## Finding the biaxial strain in the (001) plane that gives AlGa3O6 (Cm) a chosen minimum direct gap

At which biaxial strain in the (001) plane does the minimum direct gap of AlGa3O6 (Cm) come to 2.638 eV, within 0.030 eV? We determine this with PBEsol in Quantum ESPRESSO. Only the settings -1.6, -0.8, 0, +0.8 and +1.6 % are open to calculation.

The search begins at 0 %, where the result is 2.832 eV. This lies above the target, and a single run does not show which way to go, so we make a second run at -0.8 %, which gives 2.953 eV. A straight line through the two latest results crosses the target near +1.28 %. We therefore calculate at +1.6 %, the nearest setting, and get 2.556 eV. From a linear estimate through the last two runs, the target lies at about +1.10 %. The closest setting we can use is +0.8 %, which gives 2.698 eV. The search ends without a match. Between +0.8 % and +1.6 % the results pass 2.638 eV, but neither is close enough. The best of them is +0.8 %, which gives 2.698 eV. Interpolating linearly between the two results gives roughly +1.14 % for the target.

All runs discussed above appear below, listed in the order in which they ran.

```
strain (%)	minimum direct gap (eV)
0	2.832
-0.8	2.953
1.6	2.556
0.8	2.698
```